**The biaxial strain in the plane normal to [001] that gives Al (fcc) a chosen volume per atom**

At which biaxial strain in the plane normal to [001] does the volume per atom of Al (fcc) reach 15.99 Å³? A deviation of 0.04 Å³ is allowed. The runs use PBEsol in the unnamed code. The settings at which a calculation may be performed are restricted to -3, -1.5, -0.5, 0, +0.5 and +2 %.

The first run is at 0 %. It gives 16.19 Å³. So far the result was too high. It is known that stretching a crystal usually gives it more volume. That pointed to -3 % as the next setting. The run gave 15.73 Å³.

A linear estimate from the last two runs points to about -1.30 %. The run at -1.5 % is the nearest possible. Its value is 15.98 Å³. The target is met within the tolerance. That ends the search after three runs.

Here are all the runs described above. They are listed in the order they were made.

\begin{tabular}{lr}
\hline
strain (\%) & volume per atom (Å³) \\
\hline
0 & 16.19 \\
-3 & 15.73 \\
-1.5 & 15.98 \\
\hline
\end{tabular}